How to find the pressure that gives AgCl (rock salt) a wanted minimum direct gap

We want to find the pressure at which AgCl (rock salt) has a minimum direct gap of 3.846 eV, allowing 0.010 eV either way. Each run is a calculation with r2SCAN+D3(BJ) in GPAW. Runs are available at 0, 1, 2 and 4 GPa and at no other settings.

To begin, we try 0 GPa. The result is 3.609 eV.
The value from the first run, made at the end of the range, is too low. The remaining settings all lie on one side, so 1 GPa comes next. It yields 3.671 eV.
A linear estimate from the last two runs points to about 3.8 GPa. The nearest setting available is 4 GPa, and there the result is 3.849 eV.
We are now close enough to the target of 3.846 eV, and the search is complete after three runs.

It helps to collect all the runs in one place, so the table below gives them in the order they were made.

```
pressure (GPa),minimum direct gap (eV)
0,3.609
1,3.671
4,3.849
```